### Finding a crystal with a given band gap among crystals that contain gallium

Calculations with HSE06 in VASP 6.6.1 are used to search 14 crystals that contain gallium. The target is a band gap of 2.283 eV, with a tolerance of 0.100 eV. One candidate is calculated at a time. The structures used here come from an earlier relaxation with PBEsol. Each candidate is listed with its mean atomic mass, which is known beforehand.

| candidate | structure | mean atomic mass (u) |
|---|---|---|
| LiGa2AgO4 | P3m1 | 39.8 |
| GaB3Sb3P | R3m | 62.3 |
| Y2AlGaN4 | Imma | 41.3 |
| GaInAg2Te4 | I-4 | 113.8 |
| Al4Ga2Sb3As3 | Pm | 69.8 |
| Ga4As3P | P-43m | 66.8 |
| AlGa4As5 | I-4 | 68.0 |
| Ga4AsP3 | R3m | 55.8 |
| Sc3Ga2InN6 | P3m1 | 39.4 |
| Ga5InAs5N | P3m1 | 71.0 |
| ScGaN2 | Pmmn | 35.7 |
| Ga4PN3 | P-43m | 44.0 |
| Y6ScGaN8 | P2/m | 47.5 |
| Al3GaP4 | P-43m | 34.3 |

The choice is guided by a trend. For crystals that contain gallium, those with a higher mean atomic mass mostly show a smaller band gap. First, Ga5InAs5N is calculated. Its band gap is 0.000 eV. This is too low. The next candidate should have a lower mean atomic mass. We take Al3GaP4, with a mean atomic mass of 34.3 u. It gives 2.313 eV. This is the crystal we were looking for.